At which pressure does the minimum optical phonon frequency of CuPd2Sn (P4/mmm) come to 102.17 cm⁻¹, within 0.70 cm⁻¹? I settle this with r2SCAN calculations in the unnamed code. The protocol allows runs at 0, 2, 4 and 6 GPa and at no other settings.

I begin with a run at 0 GPa and obtain 93.49 cm⁻¹. The first run, at the extreme end of the available settings, gave a result that was too low, so only the settings on one side of it remain. I continue with 4 GPa, which gives 102.49 cm⁻¹.

The result lies within the tolerance. I end the search after two runs. An interpolation between the runs puts exactly 102.17 cm⁻¹ at roughly 3.86 GPa.